The task here is to find the biaxial strain in the (0001) plane at which the density of LuY3O6 (R3) comes to 6.085 g/cm³, within 0.010 g/cm³. We answer it by calculation with SevenNet-0 in SevenNet. We are restricted to the settings 0, +1.2, +2.4 and +3.6 %, since these are the only ones for which calculations can be run.

The first run, at +3.6 %, gives 5.903 g/cm³. The value so far is too low. Since stretching a crystal usually lowers its density, the next setting lies on the side that corrects this, and it is +1.2 %. It gives 6.043 g/cm³. A linear estimate from the last two runs places the target near +0.5 %. We take the nearest available setting, 0 %, and obtain 6.109 g/cm³. Here the search finds no suitable setting. The target of 6.085 g/cm³ falls between the results for 0 % and +1.2 %, yet both miss it by more than the tolerance. The best available choice is 0 %, with 6.109 g/cm³. Linear interpolation between the two results suggests the target would be met at about +0.4 %.